For MgCd3Se2S2 (Amm2), we want to find the biaxial strain in the (010) plane at which the volume per atom comes to 26.20 Å³, within 0.06 Å³. We answer this with calculations using PBEsol in VASP. To answer this, we work with a short list of settings: -2.4, -1.2, 0, +1.2 and +2.4 %. No other settings can be used for the runs.

The first run, at −2.4 %, gives 25.31 Å³. Let us use what we know from physics. The current value is too low, and stretching a crystal usually gives it more volume. That points us toward 0 %, and the calculation gives 25.90 Å³. The last two runs define a straight line, and that line reaches the target near +1.2 %. The closest setting on offer is +1.2 %. It gives 26.22 Å³. This is close enough to the target of 26.20 Å³, so the search ends after three runs.